# Screening films with (001) faces that contain selenium for a given electron affinity

Which of the 13 films with (001) faces that contain selenium has an electron affinity within 0.09 eV of 3.87 eV? I calculated the candidates in turn with PBEsol, using GPAW 26.7.0. From earlier calculations, the mean nearest-neighbour distance is already available for all candidates:

| candidate | crystal structure | film | mean nearest-neighbour distance (Å) |
|---|---|---|---|
| SnSe(001) | rock salt | 8.9 Å | 2.8743 |
| CsBSe3(001) | P2_1/c | 11.8 Å | 2.3386 |
| MgSe(001) | rock salt | 5.4 Å | 2.6309 |
| Sn2PbSe3(001) | – | 9 Å, Sn at the surface | 2.9083 |
| CaSeO4(001) | I4_1/a | 11.6 Å | 1.7847 |
| LuAgSe2(001) | P2_12_12_1 | 20.1 Å | 2.6425 |
| TlHgSe(001) | – | 7 Å, Tl at the surface | 2.9117 |
| HfTiSeO3(001) | – | 7 Å, Se at the surface | 2.0402 |
| CsHgSe(001) | – | 7 Å, Cs at the surface | 2.9612 |
| TaAlSeO3(001) | – | 10 Å, Se at the surface | 1.9805 |
| OsSe2(001) | Pa-3 | 11.9 Å | 2.4079 |
| Zr3Se2O4(001) | – | 8 Å, Se at the surface | 2.1668 |
| CaSe(001) | rock salt | 14.7 Å | 2.9097 |

For films with (001) faces that contain selenium, previous results indicate that the mean nearest-neighbour distance and the electron affinity tend to move in opposite directions: where the mean nearest-neighbour distance is larger, the electron affinity is mostly smaller. This informs the order of candidates. For the first candidate, TaAlSeO3(001), the electron affinity comes out as 4.89 eV. That is too high, so the next candidate should have a larger mean nearest-neighbour distance: OsSe2(001), at 2.4079 Å. It gave 4.71 eV. Since the result is above the target, I chose a crystal with a larger mean nearest-neighbour distance, namely LuAgSe2(001) (2.6425 Å), which gave 4.76 eV. For LuAgSe2(001), the outcome departed from the target instead of approaching it, indicating that the mean nearest-neighbour distance is only a rough guide. Since the result is above the target, I chose a crystal with a larger mean nearest-neighbour distance, namely CsHgSe(001) (2.9612 Å), which gave 1.40 eV. Since the result is below the target, I chose a crystal with a smaller mean nearest-neighbour distance, namely SnSe(001) (2.8743 Å), which gave 3.91 eV. The result agrees with 3.87 eV, which identifies this crystal as the one sought.